To find the strain along [100] under uniaxial stress that brings the band gap of AgNO2 (Imm2) to 2.968 eV (within 0.008 eV), a series of G0W0@PBE calculations was run in VASP 6.6.1. Before these calculations, all structures were relaxed using r2SCAN+D3(BJ). Runs are available only at -1.2, 0, +1.2 and +2.4 %.

Starting at +2.4 % yields 3.136 eV. Run one was made at the end of the range and returned too high a value. That leaves settings on one side only. +1.2 % comes next and gives 3.086 eV. A straight line through the last two runs reaches the target at about -1.6 %. The nearest available setting is -1.2 %, which gives 2.971 eV. This lies within tolerance of the target of 2.968 eV, and the search ends after three runs.